# In search of the right pressure: the volume per atom of W3MoSi8 (C2/m)

For W3MoSi8 (C2/m), I searched for the pressure that sets its volume per atom to 13.07 Å³, within 0.03 Å³, using PBEsol in VASP. Only the following settings could be computed: 0, 2.5, 5 and 10 GPa.

I started at 2.5 GPa and got 13.22 Å³. So far the value was too high. It is well established that pressure lowers the volume per atom, so the next setting to try was 10 GPa, and it gave 12.83 Å³. A straight line through the last two runs reaches the target at about 5.4 GPa. The nearest setting available is 5 GPa, and it gives 13.08 Å³. That is close enough to the target of 13.07 Å³, so the search ends after three runs.